We looked for the thickness of a film with (11-20) faces at which the electron affinity of Zn2Cd2TeS3 (P3m1) comes to 3.2 eV, give or take 0.1 eV. All runs were done with PBEsol+D3 in GPAW. For the structures, we relied on a prior relaxation with PBEsol. The available runs cover 4, 6.1, 8.1 and 10.1 Å, and nothing in between or beyond.

Starting at 6.1 Å, we get 3.8 eV. That is too high, and one run doesn't show which way to go, so a second run follows at 10.1 Å. It gives 4.0 eV.

That moved away from the target, so we switch to the other side and try 4 Å, which gives 3.2 eV. That result is within the tolerance, which ends the search.